Finding the biaxial strain in the (001) plane that gives WO3 (ReO3 type) a target band gap

I wanted to find the biaxial strain in the (001) plane at which the band gap of WO3 (ReO3 type) reaches 0.431 eV, within 0.008 eV, using PBEsol calculations in CP2K 2026.2. I can only run calculations at the following settings: 0, +1, +2 and +3 %.

Starting point: 0 %, result 0.483 eV.

I started at the end of the available range and got a value that was too high. That leaves only the settings on one side, and I continued with +2 %, which gave 0.373 eV.

The linear estimate from the two latest runs is +0.9 %. Taking the nearest setting, +1 %, I obtained 0.427 eV.

The result lies within the tolerance of the target, so no further runs are needed.